I searched 12 crystals that contain cadmium for a band gap of 3.61 eV, allowing 0.10 eV. The calculations were made with r2SCAN in VASP, one candidate after another.

The mean atomic mass is already known for every candidate and is listed below:

```
candidate              mean atomic mass (u)
Cd4Te3S (Cm)                         108.06
YCd (CsCl type)                      100.66
Be3CdO4 (I-42m)                       25.43
Be3CdTe2S2 (Cmm2)                     57.35
CsCdI2Br (P4/mmm)                    115.80
Ba2CdWO6 (Fm-3m)                      66.69
MgCd2Se3 (P6_3mc)                     81.01
Cs4CdAsP (R3m)                       107.14
Mg3CdO4 (Pm-3m)                       31.17
Cd2AgCCl (Imma)                       76.03
Cd3Pb9Te6Se4S2 (C2/m)                139.48
Mg2ZnCdSe2S2 (C2/m)                   56.06
```

Among crystals that contain cadmium, a higher mean atomic mass has mostly gone together with a smaller band gap in earlier results, and this guided the search.

For Mg3CdO4, the first candidate, the result was 1.83 eV. Since this falls short of the target, I turned to a crystal with a lower mean atomic mass, namely Be3CdO4 (25.43 u), and obtained 3.61 eV. The search can stop here, as this crystal matches the target value, 3.61 eV.